I searched 10 crystals that contain aluminium for a minimum direct gap of 1.753 eV within 0.060 eV. The minimum direct gap of each candidate was computed individually with LDA in GPAW. All structures had first been relaxed using r2SCAN. The following table gives the known mean atomic mass for every candidate.

| candidate | mean atomic mass (u) |
|---|---|
| GaAlSb2 (Cm) | 85.06 |
| AlIn3N4 (Cm) | 53.43 |
| Zn2AlIn3O8 (R-3m) | 45.01 |
| Al3InP4 (Pm) | 39.96 |
| AlGa3SbP3 (Pmm2) | 56.35 |
| AlGaIn3As3P2 (Cm) | 72.79 |
| Al5As2P3 (C2) | 37.77 |
| AlGa2Sb2As (C222_1) | 80.81 |
| Al3AuAs2Se2 (P-4m2) | 73.21 |
| AlBN2 (Pca2_1) | 16.45 |

Among crystals that contain aluminium, a higher mean atomic mass has mostly gone with a smaller minimum direct gap in earlier results. This guided the choice of candidates.

A first calculation for Al3InP4 gave 1.646 eV.

As the result was below the target, the next candidate needed a lower mean atomic mass. Al5As2P3, with 37.77 u, gave 1.778 eV.

Its value matches the target of 1.753 eV within the tolerance, so this is the crystal I was looking for.